This example asks at which pressure the volume per atom of Mg2AsBr (R3m) equals 24.9 Å³, to within 0.3 Å³. We answer it by calculations in UPET with PET-OMat-S. Calculations are available only at the following settings: 0, 2, 4, 6 and 8 GPa.

At 4 GPa, the first calculation gives 25.9 Å³. The value so far is too high. Since pressure lowers the volume per atom, the next setting should lie on the side this indicates, so we try 6 GPa. It gives 24.7 Å³. This lies close enough to the target, and we stop here.